### Search over pressure for a target mean nearest-neighbour distance in NaLaSn2O6 (Fm-3m)

Search log for NaLaSn2O6 (Fm-3m): which pressure gives a mean nearest-neighbour distance of 2.1551 Å, with a tolerance of 0.0020 Å? Each point is an r2SCAN calculation in VASP. Only 0, 2.5, 5, 7.5 and 10 GPa are available as settings for the runs.

Starting point 5 GPa yields 2.1635 Å.

With the value too high and the fact that pressure usually brings the atoms closer together, 7.5 GPa is the next setting to run. It yields 2.1547 Å. This meets the tolerance. Search finished.